Screening crystals of the Cu3Au type for a target lattice parameter a

Among 11 crystals of the Cu3Au type, one is wanted with a lattice parameter a of 4.80 Å, give or take 0.05 Å. The lattice parameter a comes from PBE calculations in VASP 6.6.1, run for one candidate at a time. Each candidate's mean atomic mass is already available, as listed here.

\begin{tabular}{lr}
\hline
candidate & mean atomic mass (u) \\
\hline
Ge3N & 58.0 \\
Rb3Ir & 112.2 \\
SnSb3 & 121.0 \\
BBi3 & 159.4 \\
MoBr3 & 83.9 \\
BaAl3 & 54.6 \\
RuSi3 & 46.3 \\
CsBe3 & 40.0 \\
Ba3C & 106.0 \\
Ti3H & 36.2 \\
PtGe3 & 103.2 \\
\hline
\end{tabular}

Earlier results for crystals of the Cu3Au type show that those with a higher mean atomic mass mostly have a larger lattice parameter a, which helps guide the choice. Starting with CsBe3, the calculation gives 4.60 Å. The value falls short, so the search turns to Ge3N, whose mean atomic mass is higher at 58.0 u. Its result is 3.97 Å. This does not follow the rule of thumb: Ge3N moves away from the target. Other factors besides the mean atomic mass play a part, so more candidates are tried. To bring the value up, a crystal with a higher mean atomic mass is needed. SnSb3, with a mean atomic mass of 121.0 u, gives 4.81 Å. That matches 4.80 Å within the tolerance, so this crystal is the one sought, found after three runs.